Finding the pressure at which Li2AlAgN2 (Pmn2_1) reaches a target band gap

We want a band gap of 0.31 eV for Li2AlAgN2 (Pmn2_1), within 0.01 eV. The setting to change is the pressure. All runs are PBE calculations in SIESTA 5.4.2. Only a fixed set of settings can be used. These are 0, 3, 6 and 12 GPa.

The first setting is 6 GPa. It gives 0.28 eV.

This lies below the target. A second run at 3 GPa shows the direction. It gives 0.31 eV.

The result lies within the tolerance of the target value. We stop.